Choosing biaxial strain in the (001) plane to set the band gap of CaO (rock salt)

At which biaxial strain in the (001) plane does the band gap of CaO (rock salt) reach 3.36 eV, within 0.01 eV? I answer this with PBEsol calculations in VASP. Runs are available at 0, +1.2, +2.4 and +3.6 % and at no other settings.

I start at +2.4 % and obtain 3.41 eV. That is too high, and one run does not show which way to go, so I try 0 %. It gives 3.53 eV. Drawing a straight line through the last two results puts the target near +3.4 %. At +3.6 %, the nearest setting, I obtain 3.36 eV. This result lies within the tolerance of the target, and I stop after three runs.